Here is our question. Which of 11 crystals of space group Cc that contain sulfur has a band gap of 0.55 eV, within 0.09 eV? We calculate the band gap for one candidate at a time, using PBE in VASP.

We already know the mean nearest-neighbour distance for every candidate from earlier calculations. Here they are.

```
candidate  mean nearest-neighbour distance (Å)
Au2PbS3                                  2.377
KFeSeS                                   2.510
InAgTeS                                  2.612
AlAgSeS                                  2.385
SiGeCSO                                  1.820
Cd3Se2S                                  2.610
BaLiB3S6                                 1.990
Ag2GeS3                                  2.333
SiGeSnS6                                 2.215
HfAu2S3                                  2.342
Pb4TeS3                                  3.021
```

We can use earlier results for crystals of space group Cc that contain sulfur. In these, a larger mean nearest-neighbour distance usually comes with a smaller band gap. So the mean nearest-neighbour distance helps us choose.

Let us begin with SiGeCSO. Its band gap is 2.34 eV. This result is too high. So we pick a crystal with a larger mean nearest-neighbour distance. We choose AlAgSeS, whose mean nearest-neighbour distance is 2.385 Å. It gives 1.46 eV. A linear estimate from the last two results places the target near a mean nearest-neighbour distance of 2.969 Å. The closest remaining candidate is Pb4TeS3, at 3.021 Å, giving 0.58 eV. This is the crystal we were looking for. The search stops here.